Calculations with r2SCAN in the unnamed code are used to establish the biaxial strain in the (111) plane that gives Zn3BeTe4 (P-43m) a birefringence of -0.0007, to within 0.0020. Only the settings -0.75, 0, +0.75 and +1.5 % can be used for runs.

The search is begun at -0.75 %, where 0.0149 is found.
The first run was made at an extreme of the available settings, and the value obtained was too high. Only the settings on one side therefore remain, and +0.75 % is taken next. It gives -0.0149.
From a straight line through the two latest points, the target is expected at about +0.04 %. A run at 0 %, the nearest possible setting, gives 0.0000.
The target of -0.0007 is thus reached within the tolerance, and the search ends here.